The biaxial strain in the (001) plane that gives CsF (rock salt) a chosen density

This entry finds the biaxial strain in the (001) plane at which the density of CsF (rock salt) reaches 4.536 g/cm³, within 0.010 g/cm³. Calculations with r2SCAN in VASP supply each value. Only the settings 0, +1, +2 and +3 % are available for this search.

The search begins at +2 %, which yields 4.501 g/cm³.

The value so far is too low. Since stretching a crystal usually lowers its density, the search moves to +1 %, which gives 4.569 g/cm³. The search ends without a match. The results for +1 % and +2 %, two adjacent settings, enclose 4.536 g/cm³ but both miss the tolerance. Of the two, +1 % comes closest with 4.569 g/cm³. Interpolating linearly between them gives an estimate of about +1.5 %.